Among 8 yttrium-doped crystals, we look for a change in volume per atom of 6.05 %, within 0.20 %. Calculations with PBEsol in the unnamed plane-wave code test the candidates one after another. Earlier calculations give the distance to the site's neighbours of each candidate. The table lists them.

| candidate | crystal structure | defect | mean distance to neighbours (Å) |
|---|---|---|---|
| ZnSnP2 | I-42d | Y-doped, cell of 32 atoms | 2.66 |
| BaTiO3 | R3m | Y-doped, cell of 35 atoms | 2.73 |
| ZrN | rock salt | Y-doped, cell of 32 atoms | 2.33 |
| KCu4S3 | P4/mmm | Y-doped, cell of 32 atoms | 3.50 |
| TiO2 | P4_2/mnm | Y-doped, cell of 24 atoms | 2.20 |
| Cu2ZnSnSe4 | I-42m | Y-doped, cell of 32 atoms | 2.69 |
| Cu2ZnSnS4 | I-4 | Y-doped, cell of 32 atoms | 2.57 |
| Au | fcc | Y-doped, cell of 27 atoms | 2.92 |

For yttrium-doped crystals, earlier results help. When the distance to the site's neighbours is larger, the change in volume per atom is mostly smaller. The choice follows this trend.

1. The search begins with Y-doped Cu2ZnSnS4. It gives 0.89 %.
2. Too low. We move to a smaller distance to the site's neighbours and pick Y-doped TiO2 (2.20 Å). The result is 6.09 %.

Close enough. This is the crystal with a result near 6.05 %, and no more candidates are needed.